## Target minimum direct gap within crystals with the wurtzite structure

Goal: find which of 8 crystals with the wurtzite structure has a minimum direct gap of 0.4 eV, within 0.1 eV. The minimum direct gap is calculated for one candidate at a time with PBEsol+D3(BJ) in GPAW 26.7.0. Before these runs, all structures were relaxed using PBE. Known mean atomic mass of each candidate:

```json
[
  {"candidate": "GaP", "mean atomic mass (u)": 50.3},
  {"candidate": "ZnTe", "mean atomic mass (u)": 96.5},
  {"candidate": "AlP", "mean atomic mass (u)": 29.0},
  {"candidate": "CdS", "mean atomic mass (u)": 72.2},
  {"candidate": "ZnS", "mean atomic mass (u)": 48.7},
  {"candidate": "InP", "mean atomic mass (u)": 72.9},
  {"candidate": "ZnO", "mean atomic mass (u)": 40.7},
  {"candidate": "AlN", "mean atomic mass (u)": 20.5}
]
```

The choice follows earlier results for crystals with the wurtzite structure: those with a higher mean atomic mass mostly have a smaller minimum direct gap. The first candidate is ZnO. Its minimum direct gap comes out as 0.6 eV. The value lies above the target. A higher mean atomic mass is called for, and ZnS, at 48.7 u, gives 1.9 eV. For ZnS the value moved away from the target, against the rule of thumb. The mean atomic mass alone does not decide, and the search continues. Since the value is too high, InP is tried next for its higher mean atomic mass of 72.9 u. It gives 0.4 eV. Found after three runs: this crystal is within the tolerance of the target value.